# Target band gap of AlAgTe2 (P3m1) and the corresponding share of Ag replaced by Li

A band gap of 0.77 eV, within 0.04 eV, was sought for AlAgTe2 (P3m1) by varying the share of Ag replaced by Li. All runs were performed with r2SCAN in the unnamed plane-wave code. Calculations can be performed only at the following settings: 0, 33.3, 66.7 and 100 %.

The first run, at 100 %, gave 1.00 eV.

With the first run placed at the end of the range and its value found to be too high, the settings on one side were excluded. The calculation at 33.3 % followed and gave 0.50 eV.

A linear estimate from the last two runs places the target near 69 %. The run was made at 66.7 %, the closest setting available, and gave 0.74 eV.

The value agrees with the target of 0.77 eV within the tolerance, and the search was therefore stopped after three runs.